At which biaxial strain in the (010) plane does TaW6 (Fmmm) attain a density of 18.40 g/cm³ (tolerance 0.05 g/cm³)? This is addressed with GFN1-xTB calculations performed in tblite. Calculations are available only at the following settings: -2, -1, 0, +1 and +2 %.

An initial run at -1 % gives 18.14 g/cm³.

The current value is too low. Since stretching a crystal usually lowers its density, the next run uses -2 % and gives 18.38 g/cm³.

As this is within tolerance of the target value, no further runs are needed.